This search looks for the pressure that brings the density of RbCl (rock salt) to 2.939 g/cm³, within 0.030 g/cm³, using MACE-MPA-0 in MACE 0.3.16. We can run at 0, 1.5, 3, 4.5 and 6 GPa, nothing in between.

At 0 GPa the result is 2.712 g/cm³.

Next run: 1.5 GPa, chosen because the value is too low and pressure raises the density. It gives 2.927 g/cm³.

Close enough to 2.939 g/cm³, and the search stops here.